We seek, among 10 crystals that contain strontium, one with a minimum direct gap of 0.595 eV (tolerance 0.080 eV). Candidates are calculated one by one with r2SCAN in the unnamed plane-wave code. From earlier calculations, the formation energies of the candidates are as follows.

\begin{tabular}{lrr}
\hline
candidate & structure & formation energy (eV/atom) \\
\hline
SrCl2 & Pnnm & -2.8070 \\
Sr2HfTiO6 & I4/m & -3.5435 \\
SrZn2AsP & P4mm & -0.7006 \\
SrGeO3 & R32 & -2.1390 \\
SrCaTe2 & P4/mmm & -1.9642 \\
Sr3Bi2O8 & R-3m & -1.8929 \\
Ba2SrS3 & Immm & -2.4446 \\
Sr2MgS3 & P-3m1 & -2.1526 \\
Sr4Ti3O10 & I4/mmm & -3.4179 \\
Ba2SrO3 & Cmcm & -2.7767 \\
\hline
\end{tabular}

For crystals that contain strontium, earlier results show the minimum direct gap is mostly smaller where the formation energy is higher. That points the way. We begin with Ba2SrO3, which gives 3.120 eV. Above target, so the next candidate has a higher formation energy. This is Sr3Bi2O8, at -1.8929 eV/atom, giving 1.735 eV. Since the value exceeds the target, we choose a higher formation energy: SrZn2AsP (-0.7006 eV/atom), which gives 0.638 eV. The result agrees with the target of 0.595 eV within the tolerance, so this is the crystal sought.